### Finding the biaxial strain in its plane that gives InTe (single layer) a chosen minimum direct gap

The task is to find the biaxial strain in its plane at which InTe (single layer) has a minimum direct gap of 1.671 eV, within 0.020 eV. The calculations are carried out with HSE06 in VASP. The geometries come from an earlier relaxation with PBE. The set of available settings is limited to 0, +0.5, +1 and +2 %.

Starting at 0 %, we obtain 2.054 eV. At the extreme setting the value is too high. With no setting further out to try, the search has to continue on the opposite side, and +1 % is the next candidate. Its result is 1.861 eV. A straight line through the last two runs reaches the target at about +1.98 %. The nearest available setting is +2 %, which gives 1.679 eV. As this falls within the tolerance, we stop the search, having made three runs in total.